## Which of the crystals of four elements has the wanted formation energy

Which of 10 crystals of four elements has a formation energy of -1.36 eV/atom, within 0.07 eV/atom? Candidates are calculated one at a time with PBEsol in Quantum ESPRESSO.

Below, each candidate with its mean atomic mass, which is known beforehand.

```json
[
  {"candidate": "Zr2HfNbO8 (I-4)", "mean atomic mass (u)": 48.49},
  {"candidate": "Li2TaOsO6 (R3)", "mean atomic mass (u)": 48.11},
  {"candidate": "YAl2Cu3O6 (C2/m)", "mean atomic mass (u)": 35.79},
  {"candidate": "Y2Sc4InN7 (I4mm)", "mean atomic mass (u)": 40.75},
  {"candidate": "Hf2Ti2ZnAu (Cm)", "mean atomic mass (u)": 119.18},
  {"candidate": "AlGaSbP (Pm)", "mean atomic mass (u)": 62.36},
  {"candidate": "Ni2Pt2SiGe (P3m1)", "mean atomic mass (u)": 101.38},
  {"candidate": "Cd6TeSeS4 (P3m1)", "mean atomic mass (u)": 84.11},
  {"candidate": "Y6AlInN8 (P-42m)", "mean atomic mass (u)": 49.21},
  {"candidate": "La2MnCoSi2 (P-4m2)", "mean atomic mass (u)": 74.64}
]
```

Guiding the choice: in earlier results for crystals of four elements, those with a higher mean atomic mass mostly had a higher formation energy.

For Zr2HfNbO8, the first candidate, the calculated formation energy is -3.26 eV/atom.

The result lies below the target, so the search moves to a higher mean atomic mass. Hf2Ti2ZnAu, at 119.18 u, gives -0.29 eV/atom.

The two most recent results, joined by a straight line, point to a mean atomic mass of roughly 93.71 u. Ni2Pt2SiGe, with 101.38 u, is the nearest remaining candidate, and its calculation gave -0.45 eV/atom.

The result lies above the target, so the search moves to a lower mean atomic mass. La2MnCoSi2, at 74.64 u, gives -0.61 eV/atom.

Above target, so the next pick is Y6AlInN8, whose mean atomic mass, 49.21 u, is lower. Result: -1.28 eV/atom.

All five runs are done, and the search stops without a crystal that meets the target of -1.36 eV/atom. By the rule we followed and the values in hand, the mean atomic mass should lie between 48.49 u and 49.21 u. Among the candidates not yet tried, none lies there. Best so far: Y6AlInN8, with -1.28 eV/atom.